**Ge (diamond): pressure required for a given phonon-limited hole mobility at 300 K**

Calculations with PBEsol in Quantum ESPRESSO are used to find the pressure at which the phonon-limited hole mobility at 300 K of Ge (diamond) equals 1942.0 cm²/(V s) to within 10.0 cm²/(V s). Mobilities combine HSE06 bands (VASP) with GGA electron–phonon couplings (Quantum ESPRESSO). Calculations are restricted to the settings 0, 1, 2 and 4 GPa.

A first run at 0 GPa gives a value of 1821.5 cm²/(V s). Setting 1 GPa was chosen next. The first run, at the end of the available range, had given a value below the target, which leaves only settings on one side. The run with 1 GPa gives 1899.8 cm²/(V s). A straight line through the two latest points meets the target near 1.5 GPa, so 2 GPa is chosen. Result: 1945.9 cm²/(V s). The search ends here, since the result is close enough to the target. Total: three runs.